This search covers 10 crystals that contain tungsten. We seek a minimum direct gap of 1.81 eV within 0.07 eV. Each candidate is calculated in turn with PBE in CP2K. Before these calculations, all structures had been relaxed with rev-vdW-DF2.

For each candidate, the known mean atomic mass is given below.

<table>
<tr><th>candidate</th><th>mean atomic mass (u)</th></tr>
<tr><td>W3MoTe8 (Imm2)</td><td>139</td></tr>
<tr><td>HgWSeO6 (P-42_1m)</td><td>62</td></tr>
<tr><td>WS2 (P6_3/mmc)</td><td>83</td></tr>
<tr><td>WMoTe4 (Cm)</td><td>132</td></tr>
<tr><td>HgWSO6 (P-42_1m)</td><td>57</td></tr>
<tr><td>HgWTeO6 (P-42_1m)</td><td>68</td></tr>
<tr><td>WMoTe4 (Pmmn)</td><td>132</td></tr>
<tr><td>W2Te3S (P3m1)</td><td>130</td></tr>
<tr><td>W3MoTe4Se4 (P3m1)</td><td>123</td></tr>
<tr><td>WMoSe4 (P-3m1)</td><td>99</td></tr>
</table>

In earlier results for crystals that contain tungsten, a smaller minimum direct gap mostly comes with a higher mean atomic mass. Candidates are chosen with this in mind.

The first candidate is W3MoTe8. Its minimum direct gap comes out at 0.92 eV. Since the value is too low, we try WMoSe4. Its mean atomic mass of 99 u is lower. The result is 1.27 eV. Since this is too low, a crystal with a lower mean atomic mass is taken next: HgWTeO6, with a mean atomic mass of 68 u, which gives 2.52 eV. A straight line through the last two results puts the target at a mean atomic mass of about 86 u. Of the remaining candidates, WS2 comes nearest, at 83 u. It gives 1.81 eV. The result is close enough to 1.81 eV, so this is the crystal looked for.